## Finding a crystal with a chosen density of states near the Fermi level among crystals that contain vanadium

This section searches 10 crystals that contain vanadium for a density of states near the Fermi level of 1.32 states/eV per atom, with a tolerance of 0.03 states/eV per atom. The density of states near the Fermi level is calculated for each candidate in turn, with HISS+SOC in the unnamed plane-wave code.

The following values of mean nearest-neighbour distance come from earlier calculations on the candidates.

| candidate | mean nearest-neighbour distance (Å) |
|---|---|
| VMo7 (P4/mmm) | 2.69 |
| TiV2C (Cmcm) | 2.19 |
| NbVN2 (P3m1) | 1.87 |
| V6CN2 (P-31m) | 1.97 |
| NbV3 (P4/mmm) | 2.64 |
| V3MoN4 (P-6m2) | 2.05 |
| NbV2C (Cmcm) | 2.23 |
| V3W (P4/mmm) | 2.61 |
| V3Mo (P4/mmm) | 2.60 |
| ZrV2C (Cmcm) | 2.26 |

Earlier results for crystals that contain vanadium show that those with a larger mean nearest-neighbour distance mostly have a higher density of states near the Fermi level. This guides the choice of the next candidate.

Starting with NbVN2, the density of states near the Fermi level comes out at 0.16 states/eV per atom.

The value falls short of the target. Next is NbV3, which has a larger mean nearest-neighbour distance (2.64 Å), and it gives 1.32 states/eV per atom.

With this result the target is met, and the search among the crystals is complete.